### Searching scandium vacancies for a target defect formation energy

Which of 11 scandium vacancies has a defect formation energy of 11.979 eV, within 0.500 eV? The defect formation energy is determined for one candidate at a time with the unnamed code using PBEsol.

Previous calculations have established the outward shift of the neighbours for each candidate, and the table that follows gathers these results.

| candidate | crystal structure | defect | mean outward shift of neighbours (Å) |
|---|---|---|---|
| ScAs | rock salt | Sc vacancy, cell of 31 atoms | -0.021 |
| Sc6In2O | Fm-3m | Sc vacancy, cell of 35 atoms | 0.064 |
| Sc2AlGaO6 | R3 | Sc vacancy (site 1 of 2), cell of 39 atoms | 0.144 |
| ScC | rock salt | Sc vacancy, cell of 53 atoms | 0.139 |
| ScAl3 | Cu3Au type | Sc vacancy, cell of 31 atoms | -0.065 |
| Sc8Se | P-62m | Sc vacancy (12-fold site), cell of 26 atoms | 0.051 |
| SrSc2ZrO6 | Pmc2_1 | Sc vacancy, cell of 39 atoms | 0.137 |
| Sc2Zn2GaInO8 | Cm | Sc vacancy (site 2 of 2), cell of 27 atoms | 0.265 |
| ScZrGa2Ge2 | Amm2 | Sc vacancy, cell of 35 atoms | -0.093 |
| Sc3GeN2 | P6_3/mmc | Sc vacancy (3-fold site), cell of 35 atoms | 0.197 |
| ScN | rock salt | Sc vacancy, cell of 31 atoms | 0.125 |

Since earlier results for scandium vacancies show that those with a larger outward shift of the neighbours mostly have a higher defect formation energy, the outward shift of the neighbours of each candidate offered a guide to where its defect formation energy would lie.

The Sc vacancy in ScZrGa2Ge2 is taken as the first candidate and yields 2.798 eV.

Too low a result leads next to the Sc vacancy in ScN, whose outward shift of the neighbours of 0.125 Å is larger, and the calculation gives 5.543 eV.

As the result falls short of the target, the search turns to a crystal with a larger outward shift of the neighbours, namely the Sc vacancy in Sc2Zn2GaInO8 (0.265 Å), and obtains 11.691 eV.

This value matches the target of 11.979 eV within the tolerance, so this crystal is the one sought.